This section searches 10 films that contain phosphorus for an ionisation energy of 5.617 eV, within 0.020 eV. Each candidate is calculated in turn with rSCAN in VASP. Before these calculations, all structures were relaxed with PBEsol. The following table gives the band gap of each candidate. The values come from earlier calculations.

```
candidate        crystal structure    film  band gap (eV)
NaLi5P2(11-20)                P3m1  10.8 Å           1.50
AlInP2(11-20)                  R3m   8.0 Å           1.72
Al2PN(11-20)                  P3m1   5.2 Å           1.79
Al5As2P3(100)                 Imm2   7.9 Å           1.61
Ga3In2P5(11-20)                R3m   5.9 Å           0.71
AlGaSbP(11-20)                 R3m   8.2 Å           1.10
Al2SbP(11-20)                  R3m  10.3 Å           0.60
GaInP2(100)                 Pmn2_1   8.0 Å           1.59
Al2AsP(11-20)                  R3m  11.8 Å           1.38
Ga2AsP(010)                     Cm  11.7 Å           1.53
```

Within films that contain phosphorus, the ionisation energy is mostly higher where the band gap is larger. This rule from earlier results directs the search.

Candidate 1 is Ga2AsP(010), with an ionisation energy of 5.478 eV. The target is higher than this. A larger band gap is needed. Al5As2P3(100), with 1.61 eV, yields 5.940 eV. A linear estimate gives about 1.55 eV for the band gap. Among the remaining crystals, GaInP2(100) at 1.59 eV is nearest. It gives 5.598 eV. This is within the tolerance. This crystal is the one sought.